## Tuning the lattice parameter a of SrTa2Bi2O9 (I4/mmm) through the pressure

At which pressure does SrTa2Bi2O9 (I4/mmm) reach a lattice parameter a of 3.892 Å, within 0.001 Å? This is answered with r2SCAN calculations in VASP 6.6.1. Only the settings 0, 2, 4 and 6 GPa are available for calculation.

The search starts at 0 GPa, which gives 3.911 Å. The last result was too high. The relevant physical fact is that pressure usually shortens the lattice parameters. Accordingly, 4 GPa was chosen next. This run gave 3.892 Å. The deviation from 3.892 Å is within the tolerance. In total, the search took two runs.